### Matching a set density for Al2Ga (CdI2 type) by varying the strain along [0001] under uniaxial stress

At which strain along [0001] under uniaxial stress does the density of Al2Ga (CdI2 type) come to 4.011 g/cm³, within 0.005 g/cm³? Calculations with PBE, run in CP2K, are used to find out. The settings open to calculation are limited to -1.5, 0, +1.5 and +3 %.

A first run at 0 % yields 3.989 g/cm³. At this stage the result is too low. It is known that stretching a crystal usually lowers its density, so the search moved to -1.5 %, which gave 4.014 g/cm³. That is close enough to the target of 4.011 g/cm³, and the search stops after two runs.